From a pool of 11 films with (100) faces, one candidate at a time is calculated with PBE+D3(BJ) in CP2K, with the goal of finding an ionisation energy of 6.7 eV to within 0.1 eV. Structural relaxation was carried out beforehand at the PBEsol level. The table below gives the band gap of each candidate, taken from previous calculations.

```
candidate           crystal structure              film  band gap (eV)
Bi2SeO2(100)                   I4/mmm             7.7 Å           1.40
Al3AsP2(100)                     Imm2             3.9 Å           2.20
AlInAg2Se4(100)                   I-4             9.0 Å           0.60
Na3LiAgBr2Cl3(100)               Imm2             7.9 Å           2.39
KLaC2O6(100)                   Pmn2_1            10.2 Å           3.49
GaCu2BS4(100)                     I-4             7.6 Å           1.20
AlInO3(100)                      C2/m            12.6 Å           2.54
AlGa4P5(100)                    I-4m2             3.9 Å           1.95
MgZn5O6(100)                       C2             4.8 Å           1.85
SrCa2F6(100)                   I4/mmm             3.9 Å           6.03
Ge2Sn(100)                       C2/m  12.6 Å, H-capped           0.26
```

For films with (100) faces, earlier data suggest that the ionisation energy is mostly higher where the band gap is larger, which is used to direct the search.

The search starts with AlInAg2Se4(100), yielding 5.7 eV.

With the value too low, a larger band gap is sought, and AlInO3(100) (2.54 eV) is selected. It returns 6.7 eV.

Agreement with 6.7 eV is achieved within the tolerance, identifying this crystal as the one sought.